## Finding the pressure that gives MgHgS2 (P-4m2) a chosen lattice parameter c

I tried to determine the pressure at which MgHgS2 (P-4m2) reaches a lattice parameter c of 5.5657 Å, allowing a deviation of 0.0100 Å. All runs were done with PBEsol in GPAW. Only 0, 1, 2 and 4 GPa could be used as settings in my runs.

I started at 0 GPa and got 5.6629 Å.

The value so far was too high. Since pressure usually shortens the lattice parameters, I moved to 2 GPa, which gave 5.5681 Å. Because this result is within the tolerance of the target, I did not need any further runs.